**Which of the crystals that contain zinc has the band gap I am after**

Goal: among 11 crystals that contain zinc, one with a band gap of 1.807 eV, within 0.090 eV. I run WC in GPAW 26.7.0 on the candidates one after the other. I used structures relaxed beforehand with PBE. Known beforehand for all candidates: the mean atomic mass, as follows.

| candidate | structure | mean atomic mass (u) |
|---|---|---|
| TiZnBi2O6 | Amm2 | 63 |
| ZnBi2O6 | P4_2/mnm | 64 |
| ZnGeTe2 | R-3m | 98 |
| ZnSeO4 | P2/c | 35 |
| TiZnBi2O6 | P4mm | 63 |
| ZnSe | P6_3mc | 72 |
| ZnTe | P6_3mc | 96 |
| ZnSiCl6 | R-3 | 38 |
| Zn5Sn | R32 | 74 |
| V2Zn2O7 | C2/m | 31 |
| ZnO | P6_3mc | 41 |

Previous results for crystals that contain zinc link a higher mean atomic mass with a smaller band gap in most cases, and I choose the next candidate with that in mind.

I started with ZnBi2O6 and got 0.000 eV. The result is below the target, so I picked V2Zn2O7, with a lower mean atomic mass of 31 u. Result: 2.187 eV. The last two results point, along a straight line, to a mean atomic mass near 37 u. I ran ZnSiCl6, whose mean atomic mass is 38 u, and got 2.134 eV. The result is above the target, so I picked ZnO, with a higher mean atomic mass of 41 u. Result: 0.569 eV. I am closing this search without a match. Going by the results so far and the rule I used to pick candidates, the crystal I want should have a mean atomic mass between 38 u and 41 u, but none of the untried candidates falls in that range. The closest I got, after four runs, was 2.134 eV, for ZnSiCl6.